Among 12 crystals that contain magnesium, I looked for one with an elastic constant C12 of 36.0 GPa within 4.0 GPa, calculating the elastic constant C12 with PBE in VASP for one candidate at a time. The following table gives the previously calculated mean nearest-neighbour distance for each candidate.

| candidate | structure | mean nearest-neighbour distance (Å) |
|---|---|---|
| CaMg2Bi2 | P-3m1 | 3.03 |
| Mg2AsI | R3m | 2.63 |
| MgHgS2 | R3m | 2.50 |
| SrMg2Bi2 | P-3m1 | 3.06 |
| MgPb2Se2S | P-3m1 | 2.90 |
| MgAlInO4 | R3m | 1.96 |
| MgScGaO4 | R3m | 1.99 |
| MgCuSn | half-Heusler | 2.71 |
| NaMgAs | P6_3/mmc | 2.82 |
| BaMg2As2 | P-3m1 | 2.85 |
| Mg3ZnSe4 | P-43m | 2.54 |
| BaMg2Bi2 | P-3m1 | 3.11 |

For crystals that contain magnesium, previous results indicate that the elastic constant C12 is mostly lower when the mean nearest-neighbour distance is larger. This guided my selection.

The first candidate was NaMgAs, for which I obtained an elastic constant C12 of 42.7 GPa.

This is too high, so I turned to a crystal with a larger mean nearest-neighbour distance: MgPb2Se2S, whose mean nearest-neighbour distance is 2.90 Å. It gave 34.8 GPa.

This crystal is therefore the one I was looking for.